## Search over biaxial strain in the (001) plane for a prescribed strain normal to the plane of GeC (zinc blende)

The aim here is to find the biaxial strain in the (001) plane for which GeC (zinc blende) has a strain normal to the plane of −0.9 %, to within 0.1 %. Calculations were carried out with VASP at the PBEsol level. Runs are available at -2, -1, +1 and +2 % and at no other settings.

A calculation at +2 % gives a value of −1.4 %. Because a crystal that is stretched in a plane usually gets thinner across it, a result that is too low points towards −1 %. The calculation at that setting gives 0.7 %.

The last two values, joined by a straight line, point to about +1.3 %. Since +1 % is the closest available setting, it was used next and gives −0.7 %. Neither +1 % nor +2 %, which are neighbours among the available settings, gives a result within the tolerance, although the target of −0.9 % lies between the two. The closer is +1 %, at −0.7 %. A straight-line estimate between the two results places the target at approximately +1.3 %.